Matching a wanted mean nearest-neighbour distance within a set of crystals of space group P2_1/m

This search looks among 14 crystals of space group P2_1/m for one with a mean nearest-neighbour distance of 2.49 Å, within 0.03 Å. Candidates are calculated one by one with PBEsol in GPAW 26.7.0.

All candidates have a known mean atomic mass. The table gives these values.

| candidate | mean atomic mass (u) |
|---|---|
| KHS | 24.06 |
| AgBi2S3Br | 100.27 |
| Al6Se7 | 54.98 |
| AgSbSeS | 85.17 |
| CrCdO2 | 49.10 |
| SiGe3 | 61.49 |
| Co2NiPd | 70.74 |
| Ti2NiPtSi2 | 67.61 |
| NiPtGe2 | 99.76 |
| ZrTiO4 | 33.85 |
| Sn2SeS | 87.11 |
| SiGe | 50.36 |
| Ni2SiGe | 54.53 |
| NaHO | 13.33 |

We choose candidates using a trend in earlier results for crystals of space group P2_1/m. In these, the mean nearest-neighbour distance is mostly larger when the mean atomic mass is higher.

1. The first candidate is Ni2SiGe. Its mean nearest-neighbour distance comes out at 2.29 Å.
2. This is too low, so the next candidate has a higher mean atomic mass: Ti2NiPtSi2, with 67.61 u. It gives 2.40 Å.
3. Joining the last two results by a straight line points to a mean atomic mass near 78.31 u. AgSbSeS is nearest among those left, with 85.17 u, and gives 2.73 Å.
4. A straight line through the last two results puts the target at a mean atomic mass of about 72.40 u. Of the candidates left, Co2NiPd comes nearest, with 70.74 u. It gives 2.47 Å.

This crystal is the one we looked for. The search ends here.